Which biaxial strain in the (001) plane gives InAg2 (Cm) an in-plane stress of -2.71 GPa, within 0.30 GPa? Runs with r2SCAN in VASP settle it. Calculations can be done at -2.4, -1.2, +1.2 and +2.4 % and at no other setting.

First run: +2.4 %, result 2.50 GPa. The value so far is too high. Since more stretching needs more tensile stress, the next setting is -1.2 %. It gives -1.34 GPa. The last two results, joined by a straight line, hit the target at about -2.5 %. A run at -2.4 %, the nearest setting, gives -2.71 GPa. Close enough to the target. Search finished after three runs.